WMo3Se3S5 (Pm): volume per atom controlled by strain along [010] under uniaxial stress

Target: a volume per atom of 18.429 Å³ ± 0.020 Å³ for WMo3Se3S5 (Pm). Setting varied: strain along [010] under uniaxial stress. Method: PBE+D3(BJ), run in the unnamed code. Runs are possible only at the following settings: 0, +1, +2 and +3 %.

At 0 % the first run gives 18.302 Å³.
So far the value is too low, and stretching a crystal usually gives it more volume. Hence the next run uses +1 %. Result: 18.417 Å³.
The target 18.429 Å³ is met within the tolerance, and the search ends.